## Finding the thickness of a film with (111) faces for a set electron affinity in K2PdCl6 (Fm-3m)

The task is to find the thickness of a film with (111) faces that brings the electron affinity of K2PdCl6 (Fm-3m) to 5.66 eV, within 0.01 eV. Each run uses r2SCAN in VASP. The crystal structures come from an earlier relaxation with a different method, PBE. Only the settings 5.7, 11.5, 17.2 and 23 Å are available for this search.

A first run at 5.7 Å returns 5.52 eV. The first result, from a setting at the end of the range, lies below the target. The remaining settings all lie on one side, and the search picks 17.2 Å from them. This run returns 5.73 eV.

Since the results at 5.7 Å and 17.2 Å bracket the target, the search continues at 11.5 Å, between the two. This gives 5.67 eV. The value falls within the tolerance of the target, which ends the search.